Looking among 12 crystals of space group P4/mmm for a c-axis Drude plasma energy of 7.56 eV within 0.20 eV. C-axis Drude plasma energy is calculated for one candidate at a time, with PBE in VASP.

The Fermi velocity of each candidate is known from earlier calculations.

| candidate | mean Fermi velocity (×10⁵ m/s) |
|---|---|
| HfRu2Ge | 2.77 |
| TiNi | 3.20 |
| Fe2PdPt | 4.58 |
| TaCo2Rh | 2.98 |
| TiTaCo2 | 2.67 |
| Ti2AlAg | 2.70 |
| In3Cu | 9.95 |
| Ti2AlRu | 2.15 |
| TiTaAg2 | 4.16 |
| CoPd | 3.20 |
| HfTaC2 | 7.87 |
| CoNiSi2 | 3.96 |

Earlier results for crystals of space group P4/mmm show that those with a higher Fermi velocity mostly have a higher c-axis Drude plasma energy. This guides the choice.

Beginning with TiTaCo2, the result is 3.37 eV.

The value lies below the target, and a candidate with a higher Fermi velocity is taken: HfTaC2 (7.87 ×10⁵ m/s), which gives 6.80 eV.

By a straight line through the last two points, the target lies near 9.02 ×10⁵ m/s in Fermi velocity. In3Cu (9.95 ×10⁵ m/s) is nearest and gives 7.63 eV.

That meets the target. The search ends with this crystal after three runs.